### Selecting from crystals of two elements by maximum zone-centre phonon frequency without LO shift

Runs with PET-OMAD-S in UPET are used to find a crystal with a maximum zone-centre phonon frequency without LO shift of 165 cm⁻¹, within 10 cm⁻¹. There are 10 crystals of two elements to choose from, and they are calculated one at a time.

The candidates and their known mean atomic mass are listed below.

| candidate | mean atomic mass (u) |
|---|---|
| Ti4W5 (P-3m1) | 123.4 |
| HfSi2 (Cmcm) | 78.2 |
| WP (WC type) | 107.4 |
| TiSi (NiAs type) | 38.0 |
| Si7Ge (Pmm2) | 33.7 |
| SrTe (rock salt) | 107.6 |
| HfCu (CsCl type) | 121.0 |
| CaO (rock salt) | 28.0 |
| OsS2 (Pnnm) | 84.8 |
| Pt3Sn (Cu3Au type) | 176.0 |

Among crystals of two elements, a higher mean atomic mass mostly goes with a lower maximum zone-centre phonon frequency without LO shift. The search uses this to pick candidates.

The first run is for Ti4W5. It gives 255 cm⁻¹. The value is above the target. The next candidate should have a higher mean atomic mass. Pt3Sn has 176.0 u, and it gives 171 cm⁻¹. The target of 165 cm⁻¹ is reached within the tolerance. This crystal is the answer, found after two runs.